To determine which of 12 crystals of three elements has a maximum zone-centre phonon frequency without LO shift of 495.6 cm⁻¹ (tolerance 20.0 cm⁻¹), successive PBEsol calculations were performed in Quantum ESPRESSO 7.5, one candidate at a time. The table below gives the mean nearest-neighbour distance of every candidate as known from previous calculations.

\begin{tabular}{lrr}
\hline
candidate & structure & mean nearest-neighbour distance (Å) \\
\hline
K2NiCl4 & P4/mmm & 2.458 \\
LaAlPb & I4\_1md & 2.909 \\
KNaSe & Pnma & 3.038 \\
MgCdTe2 & R3m & 2.795 \\
SiGe3O8 & C2/m & 1.827 \\
YScN2 & I4\_1/amd & 2.269 \\
Ba2SrSi6 & P-3m1 & 2.679 \\
HfMoC & P3m1 & 2.167 \\
CaLiP & P-62m & 2.735 \\
ScGaO3 & R3m & 2.022 \\
Al2GaSb3 & P3m1 & 2.654 \\
CsCuS2 & Cmcm & 2.499 \\
\hline
\end{tabular}

The selection relied on a trend seen in earlier results for crystals of three elements, in which a larger mean nearest-neighbour distance usually accompanies a lower maximum zone-centre phonon frequency without LO shift.

1. The first candidate, CaLiP, gave a maximum zone-centre phonon frequency without LO shift of 399.6 cm⁻¹.
2. To raise the value, a candidate with a smaller mean nearest-neighbour distance was selected. CsCuS2, with 2.499 Å, gave 404.6 cm⁻¹.
3. With the result below the target, the search moved to YScN2, whose mean nearest-neighbour distance is smaller at 2.269 Å, and obtained 481.8 cm⁻¹.

As the value lies within the tolerance, this is the crystal sought, found after three runs.